At which strain along [100] under uniaxial stress does the volume per atom of HfSnO4 (Cmmm) come to 12.357 Å³, within 0.020 Å³? This is answered by PET-MAD-S 1.6 calculations carried out in UPET 0.3.1. Calculations can be carried out only at 0, +1, +2 and +3 %.

Starting at 0 %, the result is 12.324 Å³. It is known that stretching a crystal usually gives it more volume. With the current value too low, +1 % was therefore chosen next, and 12.406 Å³ was obtained. No setting meets the target. The target of 12.357 Å³ lies between the results for the neighbouring settings 0 % and +1 %, but neither result is within the tolerance. The closest is 0 %, with 12.324 Å³. A straight-line interpolation between the two reaches the target at about +0.4 %.